Using PBEsol in VASP, we determine at which biaxial strain in the (001) plane the strain normal to the plane of Cs2PdI6 (I4/mmm) comes to -0.145 %, within 0.020 %. The data set covers the settings -1, -0.5, +0.5 and +1 % and no others.

We begin at -1 %, where the calculation gives 0.238 %. The value so far is too high. Since a crystal that is stretched in a plane usually gets thinner across it, the next setting to try is -0.5 %, which gives 0.117 %. A linear estimate from the last two results puts the target near +0.58 %. We run the closest available setting, +0.5 %, and obtain -0.107 %. The value came closer to the target but did not reach it, so the next run is at +1 %, further along. The result is -0.205 %. No available setting meets the target. Of the neighbouring settings +0.5 % and +1 %, whose results bracket -0.145 %, neither is close enough, and +0.5 % comes nearest with -0.107 %. Linear interpolation between them puts the target at about +0.69 %.